### Target mean nearest-neighbour distance of TaSi2C3 (P3m1) and the corresponding strain along [0001] under uniaxial stress

The question is at which strain along [0001] under uniaxial stress the mean nearest-neighbour distance of TaSi2C3 (P3m1) comes to 1.940 Å, within 0.001 Å. It was answered by calculations with PBEsol using VASP. The settings available for the runs are limited to -1.5, 0, +1.5 and +3 %.

The search was begun at 0 %, where 1.931 Å was obtained.

The result up to this point was too low. This, together with the fact that stretching a crystal usually moves its atoms apart, led to +1.5 % being calculated next, and 1.935 Å was obtained.

By a linear estimate, the target is reached at about +3.4 %. The run at the nearest setting, +3 %, yielded 1.940 Å.

With this, the target was reached to within the tolerance after three runs in total.